Here we have 11 crystals of space group I4_1/amd. We want one whose static permittivity is 17, give or take 1. The runs use r2SCAN+D3(BJ) in the unnamed plane-wave code, one candidate at a time.

Earlier calculations give the band gap of each candidate. The table below lists them.

| candidate | band gap (eV) |
|---|---|
| HfSiSe4 | 1.1 |
| HfGeO4 | 5.1 |
| NbBO4 | 3.2 |
| ZrGeO4 | 5.2 |
| TiO2 | 2.5 |
| HfSiO4 | 6.0 |
| ZrSiO4 | 5.3 |
| HfSiS4 | 2.1 |
| ThSiO4 | 5.6 |
| BaCu2O2 | 1.6 |
| ZrO2 | 4.5 |

Among crystals of space group I4_1/amd, a larger band gap mostly goes with a lower static permittivity. Earlier results show this. It guides our choice. Our first choice is HfSiO4. The calculated static permittivity is 11. Too low. We need a smaller band gap, so we take HfGeO4 (5.1 eV). It gives 13. Linear estimate puts the band gap at about 3.3 eV, so NbBO4 (3.2 eV) is next. It gives 17. It is within the tolerance, so the search ends with this crystal.